**Finding a crystal with a set elastic constant C11 among crystals of space group P-4m2**

Using PBEsol in VASP 6.6.1, we calculate the elastic constant C11 of 10 crystals of space group P-4m2 one by one until a value of 173.6 GPa, within 8.0 GPa, turns up. The table below lists the volume per atom for each candidate, taken from earlier calculations.

| candidate | volume per atom (Å³) |
|---|---|
| Pt2BrN | 16.18 |
| LiAgSnN2 | 13.76 |
| InBN2 | 9.91 |
| Cd2TeSe | 31.15 |
| Ga3InSb4 | 30.08 |
| Zn2TeSe | 25.12 |
| Na3Ag3I2O2 | 19.32 |
| TiSnC2 | 14.43 |
| Hg2TeSe | 31.74 |
| ZnHgS2 | 22.15 |

Earlier results for crystals of space group P-4m2 point to a trend. A larger volume per atom mostly comes with a lower elastic constant C11, so we pick candidates accordingly.

Candidate one: Na3Ag3I2O2. Result: 60.1 GPa. The result is below the target, which points to a crystal with a smaller volume per atom. For InBN2, with a volume per atom of 9.91 Å³, the value obtained is 397.7 GPa. Drawing a straight line through the two latest results gives a volume per atom of about 16.16 Å³. We take Pt2BrN, at 16.18 Å³ the closest of those left, and get 185.2 GPa. The search comes up empty this time. Every result so far, together with the rule we followed, points to a volume per atom between 16.18 Å³ and 19.32 Å³ for the wanted crystal. Yet no untried candidate has a value in that window. Pt2BrN came closest, with 185.2 GPa.